Target: an elastic constant C13 of 49 GPa, within 1 GPa, among 12 crystals of space group I-42d. Each candidate is calculated in turn using PBEsol in GPAW. The mean nearest-neighbour distance of each candidate, from earlier calculations, is listed below.

| candidate | mean nearest-neighbour distance (Å) |
|---|---|
| GaAgSe2 | 2.477 |
| MgCdSe2 | 2.584 |
| CdSnSb2 | 2.796 |
| CuBTe2 | 2.341 |
| MgCdTe2 | 2.789 |
| GaBAs2 | 2.187 |
| MgCdS2 | 2.463 |
| Ga2SiS | 2.404 |
| GaCuS2 | 2.285 |
| CdSiP2 | 2.327 |
| SrSiAs2 | 2.544 |
| CdGeAs2 | 2.494 |

For crystals of space group I-42d, earlier data link a larger mean nearest-neighbour distance to a lower elastic constant C13 in most cases, and this steers the selection.

First comes GaCuS2. Its elastic constant C13 is 74 GPa. Above target. Next is MgCdSe2, whose mean nearest-neighbour distance is larger, at 2.584 Å. It returns 44 GPa. A straight line through the last two results puts the target at a mean nearest-neighbour distance of about 2.534 Å. Of those left, SrSiAs2 comes nearest (2.544 Å) and gives 31 GPa. Against the rule of thumb, SrSiAs2 lands further from the target. The mean nearest-neighbour distance alone does not decide the outcome, and the search goes on. As the value is below the target, CdSiP2 is chosen next for its smaller mean nearest-neighbour distance of 2.327 Å. It yields 67 GPa. A linear estimate from the last two results places the target near a mean nearest-neighbour distance of 2.436 Å. The closest remaining candidate is MgCdS2, at 2.463 Å, which gives 54 GPa. The straight line through the two latest results meets the target at a mean nearest-neighbour distance near 2.515 Å. The next candidate, CdGeAs2 (2.494 Å), returns 49 GPa. The result is close enough to the target, and the search among crystals stops here.